**Looking through crystals of space group Pmm2 that contain silicon for the right volume per atom**

We have 15 crystals of space group Pmm2 that contain silicon and want one whose volume per atom is 16.295 Å³, give or take 0.300 Å³. The volume per atom is calculated with MACE-MPA-0 in MACE 0.3.16, one candidate at a time. For guidance we have the mean atomic mass of all candidates, as follows:

```
candidate	mean atomic mass (u)
Hf3Si2GeSn2O16	48.24
SiGe7	67.06
Hf3SiO8	57.63
Co2NiRuSi8	41.86
NiIrSi2	76.77
Ti2Ta2Si3Ge	76.81
Si3SnO8	27.58
ZrHfNb2Si4	70.98
ZrHfTa2Si4	92.99
Hf2TiMoSi4	76.64
Ni2SiGe	54.53
HfSi3O8	32.56
ZrHfV2Si4	60.49
Zr3Ti4NbSi8	48.92
ZrTi2NbSi8	42.05
```

Among crystals of space group Pmm2 that contain silicon, a higher mean atomic mass has mostly gone with a larger volume per atom in earlier results, so that is our guide here.

1. The search opens with Ni2SiGe. Its volume per atom is 12.369 Å³.
2. To bring the value up to the target, we chose a crystal with a higher mean atomic mass, namely Hf2TiMoSi4 at 76.64 u. The result is 16.377 Å³.

This crystal meets the target of 16.295 Å³, which completes the search.